Which of 10 crystals of four elements has a band gap of 3.90 eV, within 0.10 eV? We calculate the band gap for one candidate at a time, with HSE06@PBE in GPAW. We take the structures as relaxed with r2SCAN. The mean atomic mass needs no new calculation. The table shows it for each candidate.

```
candidate    structure  mean atomic mass (u)
RbK2SbCl6        Fm-3m                    50
Cs3SbAsI9         P3m1                   124
Zn4TeSe2S        P-42m                    72
AlGa3As3P         Amm2                    61
SiGe3Sn2N8          Pm                    43
HfGe2SnO8          I-4                    48
MgPbTeSe           R3m                   110
Mg3ZnCd2Te6         Cm                    94
ZnH2SO5            P-1                    20
SiGeS2O2            C2                    33
```

Earlier results for crystals of four elements show that those with a higher mean atomic mass mostly have a smaller band gap. We use this to guide the choice. Mg3ZnCd2Te6 goes first. It gives 2.09 eV. The value falls short. We choose AlGa3As3P, whose mean atomic mass of 61 u is lower. The calculation yields 1.72 eV. The result for AlGa3As3P moves away from the target. This goes against the rule of thumb. So the mean atomic mass is not all that counts. The search goes on. We need a higher value, so we move to a lower mean atomic mass. ZnH2SO5 has 20 u and gives 6.55 eV. A straight line through the two latest results points to a mean atomic mass near 42 u. The remaining candidate closest to this is SiGe3Sn2N8 (43 u). The calculation yields 2.79 eV. Fit a straight line to the last two results. The target sits at a mean atomic mass of about 36 u. SiGeS2O2, with 33 u, is the best match left and yields 3.90 eV. That matches the target of 3.90 eV, and we stop here after five runs.